**Adjusting the biaxial strain in the (010) plane to set the density of Zr3HfC4 (C2/m)**

This search aims to find the biaxial strain in the (010) plane at which Zr3HfC4 (C2/m) attains a density of 7.56 g/cm³, to within 0.04 g/cm³, using RPBE calculations in SIESTA. Because the runs could be performed only at -3, -1.5, 0, +1.5 and +3 %, the search for the wanted value is restricted to these settings.

The search opens with a run at -3 %, which gives 8.27 g/cm³. The value so far was too high. Because stretching a crystal usually lowers its density, the next run used -1.5 %, which gave 8.09 g/cm³. Following a linear estimate of about +2.9 % from the last two runs, we take the closest available setting, +3 %, which gives 7.56 g/cm³. This lies within the tolerance, so the search ends here.